Calculations with PBEsol in the unnamed code were used to determine at which pressure the mean nearest-neighbour distance of AlNiCu2 (F-43m) comes to 2.4620 Å, within 0.0010 Å. Runs are available at 0, 1.5, 3 and 6 GPa and at no other settings, which means the setting in question can only be one of these.

At 0 GPa, the first value obtained is 2.4686 Å. It is known that pressure usually brings the atoms closer together. With the current value too high, this pointed the search toward 3 GPa, and the run there gave 2.4546 Å. From a straight line through the last two runs, the target should be reached at about 1.4 GPa. The next run is therefore made at 1.5 GPa, the nearest setting available, and gives 2.4614 Å. The result is within the tolerance of the target, which concludes the search.